The 11 crystals of space group C2/m are searched for a minimum optical phonon frequency of 116.8 cm⁻¹, within 3.0 cm⁻¹, by calculating one candidate at a time with PBE in VASP. Earlier calculations give the following values of volume per atom for the candidates:

| candidate | volume per atom (Å³) |
|---|---|
| Mg5Zn2O7 | 9.8 |
| Al2O3 | 9.7 |
| Hf6C5 | 13.7 |
| Li3Mg2 | 20.7 |
| TiO2 | 12.2 |
| LuYSi2O7 | 13.0 |
| Sc4AlInN6 | 11.3 |
| ScInN2 | 12.3 |
| Mg4ZnSe5 | 20.6 |
| YSc2In2N5 | 12.8 |
| Pb6SeS5 | 27.4 |

The choice is guided by earlier results for crystals of space group C2/m: where the volume per atom is larger, the minimum optical phonon frequency is mostly lower.

First candidate: LuYSi2O7, giving 63.5 cm⁻¹. Too low. Next is Al2O3, whose volume per atom is smaller at 9.7 Å³, giving 189.3 cm⁻¹. A straight line through the last two results puts the target at a volume per atom of about 11.6 Å³. Of those left, Sc4AlInN6 comes nearest (11.3 Å³) and gives 127.0 cm⁻¹. A straight line through the last two points calls for a volume per atom of about 11.6 Å³. TiO2, whose volume per atom is 12.2 Å³, comes nearest and gives 117.9 cm⁻¹. The result is within the tolerance, and this crystal is the one sought.